**Finding a crystal with a chosen density of states near the Fermi level among crystals that contain tantalum**

The question: which of 9 crystals that contain tantalum has a density of states near the Fermi level of 0.32 states/eV per atom, within 0.02 states/eV per atom? The density of states near the Fermi level is calculated with PBE in GPAW, one candidate at a time.

Previous calculations already give one property for each candidate. That property is the volume per atom. The table shows it.

```
candidate  structure  volume per atom (Å³)
TiTaIr4        F-43m                 16.04
TaAlB4          Pmmm                  8.87
TaNbN2          Pmm2                 10.90
Sr2TaVO6      P4/mmm                 12.82
TaNb2C3       I4/mmm                 11.22
ZrTaMn          Imma                 17.35
TaNbPC         P-6m2                 16.52
TaNbP2          Imm2                 15.95
ZrTaSiGe        Pmmm                 17.57
```

Among crystals that contain tantalum, a larger volume per atom mostly goes with a higher density of states near the Fermi level. Earlier results show this. It guides which candidate to try next.

First candidate: TiTaIr4, with a density of states near the Fermi level of 1.33 states/eV per atom. The result is too high. TaNbN2 has a smaller volume per atom, namely 10.90 Å³. It comes out at 0.06 states/eV per atom. Linear estimate from the last two results: volume per atom about 11.95 Å³. Closest remaining candidate TaNb2C3 (11.22 Å³) gives 0.31 states/eV per atom. The target was 0.32 states/eV per atom. This crystal meets it, so the search stops here.